Calculations with r2SCAN in the unnamed code were run for LiNbO3 (R3c) to find the biaxial strain in the (11-20) plane giving a strain normal to the plane of -0.30 %, within 0.06 %. Runs were limited to -1, -0.5, +0.5 and +1 %, and the answer was sought among these settings only.

A first run was made at -1 %. It gave 0.66 %. The result was too high, and it is known that a crystal that is stretched in a plane usually gets thinner across it. The search therefore moved to +0.5 %, which gave -0.30 %. This was close enough to the target, and we stopped the search at that point.